Searching crystals of space group I-4 for a target band gap

The task is to find which of 8 crystals of space group I-4 has a band gap of 2.483 eV, within 0.100 eV. The band gap is computed with PBE in GPAW 26.7.0, one candidate at a time. Before these calculations, all structures had been relaxed with LDA. For each candidate the mean atomic mass is known in advance. The values are as follows.

```
candidate    mean atomic mass (u)
YInAg2Te4                     116
VGaAg2Te4                     106
NaAg2PS4                       50
SiGe5N8                        36
Al2CdS4                        42
AgAuHgSiS4                     83
AgAuHgSiSe4                   106
AgAuHgSiTe4                   130
```

Among crystals of space group I-4, a higher mean atomic mass has mostly gone with a smaller band gap in earlier results, and this guides which candidate to try next.

1. Run 1: YInAg2Te4, giving 1.181 eV.
2. That is below the target, so the next candidate should have a lower mean atomic mass: AgAuHgSiS4, whose mean atomic mass is 83 u. It gives 0.311 eV.
3. With AgAuHgSiS4, the value moved further from the target, which the rule of thumb did not predict. Mean atomic mass alone is not enough, so we keep searching. Since the value is too low, the next choice is SiGe5N8, whose mean atomic mass of 36 u is lower. It yields 2.526 eV.

This crystal meets the target of 2.483 eV within the tolerance, so it is the one we were looking for, found after three runs.